Our question concerns ZrHfO4 (P-4m2): for which biaxial strain in the (001) plane is its density equal to 8.224 g/cm³, within a tolerance of 0.030 g/cm³? We answer it by calculation, using VASP with r2SCAN. In the present case, a calculation can be run at -1.2, 0, +1.2 and +2.4 % only.

Our starting point is -1.2 %, which gives 8.472 g/cm³. The value so far is too high. We know that stretching a crystal usually lowers its density, so the next setting to try is 0 %. It gives 8.318 g/cm³. A straight line through the last two results reaches the target at about +0.7 %. The nearest available setting is +1.2 %, which gives 8.160 g/cm³. The search ends without a setting that meets the tolerance. The target of 8.224 g/cm³ lies between the results for 0 % and +1.2 %, which are neighbouring settings, but neither result is close enough. The closer of the two is +1.2 %, with 8.160 g/cm³. A straight line between the two results reaches the target at about +0.7 %.

The following table summarizes the runs discussed so far, arranged in the sequence in which they were performed.

```
strain (%)	density (g/cm³)
-1.2	8.472
0	8.318
1.2	8.160
```